Here the goal is a minimum direct gap of 4.908 eV for MgZnGe2O6 (R3), to within 0.005 eV, by adjusting the strain along [0001] under uniaxial stress. I did the calculations with HSE06@PBE in GPAW. I took the crystal structures from an earlier relaxation with PBEsol and did not relax them again. Runs are only possible at -0.8, 0, +0.8 and +1.6 %, so I'll stick to those.

I started at 0 % and got 4.941 eV. That is too high, and one run doesn't tell me which way to go, so I made a second run at -0.8 %. It gives 4.969 eV.

A straight line through the last two runs reaches the target at about +0.94 %. The nearest setting I can use is +0.8 %, which gives 4.908 eV. This one is on target: +0.8 % gives 4.908 eV. In total I needed three runs.